This search looks for the pressure that brings the band gap of SiO2 (rutile) to 4.90 eV (tolerance 0.02 eV). Calculations use PBE in SIESTA 5.4.2. The available settings are limited to 0, 2.5, 5 and 7.5 GPa, and the answer must be sought among these.

The first run, at 0 GPa, gives 4.76 eV.

Since the first run already used an extreme setting and its value was too low, the search can only move one way. 5 GPa is next and gives 5.04 eV.

A straight line through the last two runs hits the target at about 2.5 GPa. The nearest available setting is 2.5 GPa, which gives 4.90 eV.

That matches 4.90 eV within the tolerance. Search finished.